Finding the share of Al replaced by Ge at which AlNi (CsCl type) reaches a chosen volume per atom

This part asks at which share of Al replaced by Ge the volume per atom of AlNi (CsCl type) comes to 12.565 Å³, with a tolerance of 0.040 Å³. To answer this, calculations were run with HSE06 in the unnamed plane-wave code. Only a fixed set of settings is available for the runs, namely 0, 25, 50, 75 and 100 %.

The value at 25 %, the first setting tried, is 11.794 Å³. The value is below the target. Since a single run does not show the direction, a second run at 75 % is needed, and it gives 12.172 Å³. Since the last step was in the right direction but too small, the next run is made at 100 %. The value there is 12.559 Å³. This is within the tolerance of the target, so the search ends here.